Using mBEEF in VASP, the density of MoC (WC type) is calculated at several values of the biaxial strain in the (0001) plane until it comes to 8.911 g/cm³, within 0.020 g/cm³. The available settings are -0.75, 0, +0.75 and +1.5 %. Runs at other values are not possible.

A first calculation at 0 % gives 8.791 g/cm³.

So far the result is too low. From physics we know that stretching a crystal usually lowers its density. Following that, the next run is at -0.75 %, which gives 8.899 g/cm³. That is close enough to the target 8.911 g/cm³, and the search ends after two runs.